**Adjusting the pressure to set the density of ZrHf2O6 (P-3m1)**

At which pressure does the density of ZrHf2O6 (P-3m1) reach 9.471 g/cm³, within 0.020 g/cm³? Calculations with PET-MAD-S 1.6 in UPET answer this. We are restricted to the settings 0, 2.5, 5 and 10 GPa, since these are the only ones for which calculations can be run.

A first calculation at 2.5 GPa yields 9.375 g/cm³. It helps here to recall that pressure raises the density. The value obtained so far is too low, so the next run uses 5 GPa, on the side this indicates, and yields 9.460 g/cm³. This lies within the tolerance of the target, so the search ends after two runs.